This section identifies which of 8 crystals of space group P4/mmm has a linear thermal expansion coefficient at 300 K of 9.2 ×10⁻⁶/K, within 0.3 ×10⁻⁶/K. We calculated candidates one by one with PET-OMAD-S in UPET.

Earlier calculations provide the bulk modulus for all candidates. The table lists them.

```
candidate,bulk modulus (GPa)
Ti2AlRu,147
ScHfN2,226
K2PtCl4,14
Ti2FeRe,201
CuIr,234
Mg2AuRh,108
ScAlRh2,167
Mg4SiGe,51
```

The choice of candidates followed a trend from earlier results for crystals of space group P4/mmm. In these, the linear thermal expansion coefficient at 300 K mostly falls as the bulk modulus rises. The first calculation, for Ti2AlRu, gives 11.6 ×10⁻⁶/K. The value is too high. The next candidate, ScAlRh2, has a higher bulk modulus of 167 GPa and gives 9.1 ×10⁻⁶/K. It is therefore the crystal we were looking for. The search took two runs.